# A survey of crystals of space group P-42_1m that contain oxygen for a chosen density

We seek, among 10 crystals of space group P-42_1m that contain oxygen, a crystal whose density equals 7.23 g/cm³ to within 0.10 g/cm³, calculating the density of each candidate in turn with SevenNet using SevenNet-0.

The mean atomic mass of every candidate is already known and is listed in the following table.

| candidate | mean atomic mass (u) |
|---|---|
| Y2Si3P4O3 | 36 |
| AlPO4 | 20 |
| SiGeO4 | 27 |
| Ta2PdO6 | 63 |
| TiVO4 | 27 |
| WO3 | 58 |
| MgAs2O6 | 30 |
| NbAlO4 | 31 |
| GeSnO4 | 43 |
| AlBiO4 | 50 |

Among crystals of space group P-42_1m that contain oxygen, earlier results indicate that a higher mean atomic mass mostly goes together with a higher density, which served as a guide in selecting the next candidate.

The first candidate is NbAlO4, whose density comes out as 4.58 g/cm³. As the result falls short of the target, the search turns to a crystal with a higher mean atomic mass, namely WO3 (58 u), and obtains 6.66 g/cm³. The value lies below the target, which points to a candidate whose mean atomic mass is higher. For Ta2PdO6, with 63 u, the result is 8.45 g/cm³. In this case the search was unsuccessful. Its guiding rule and the data gathered indicate that the wanted crystal would have a mean atomic mass between 58 u and 63 u. Because no untested candidate lies within that interval, the search stopped at this point, with WO3's value of 6.66 g/cm³ as the nearest result.